Finding the biaxial strain in the (0001) plane that gives WC (WC type) the right volume per atom

At what biaxial strain in the (0001) plane does WC (WC type) arrive at a volume per atom of 9.94 Å³, give or take 0.04 Å³? The search below answers this with PBE calculations in CP2K. Runs are available at -4.5, -3, -1.5 and 0 % and at no other settings.

At 0 %, the opening run comes out at 10.45 Å³. It is known that stretching a crystal usually gives it more volume. Since the value found so far is too high, the search shifts accordingly to -1.5 %, where the result is 10.19 Å³.

A linear estimate from the last two runs points to roughly -2.9 %, so the next run uses the nearest available setting, -3 %, and yields 9.94 Å³. This result is close enough to the target of 9.94 Å³, and the search stops.